Which of these 9 crystals of space group Amm2 has a density of states near the Fermi level of 0.737 states/eV per atom, within 0.020 states/eV per atom? I calculated the density of states near the Fermi level one candidate at a time with PBE in CP2K. Before these calculations, the structures had been relaxed with LDA. For reference, the mean atomic mass of each candidate, known beforehand:

```
candidate  mean atomic mass (u)
NbWB2                      74.6
Mg3Zr3Tl2                  94.4
TiTaGe2                    93.5
Mg3Hf3Tl2                 127.1
BaTaNb2O6                  60.0
Mg3Sc3Tl2                  77.1
FeNiB2                     34.0
Hf2Ti7                     76.9
TiTaAl4                    56.1
```

For crystals of space group Amm2, previous results show the density of states near the Fermi level is mostly higher where the mean atomic mass is higher. We use this to pick the next candidate.

Candidate 1 is TiTaAl4, with a density of states near the Fermi level of 0.401 states/eV per atom. That's too low, so next is a crystal with a higher mean atomic mass: Mg3Zr3Tl2, at 94.4 u. It gives 0.738 states/eV per atom. This crystal fits the target of 0.737 states/eV per atom. The search ends here.